For Sc2GaInO6 (R3), the biaxial strain in the (0001) plane is sought at which the band gap equals 3.776 eV to within 0.010 eV. The runs use PBEsol in VASP. Calculations can be done at -2.25, -1.5, -0.75 and 0 % and at no other setting.

The first run, at 0 %, gives 3.689 eV.

A value that is too low at the outermost setting leaves a single direction open. The search therefore continues with -0.75 % and obtains 3.773 eV. This is within the tolerance, and the search ends.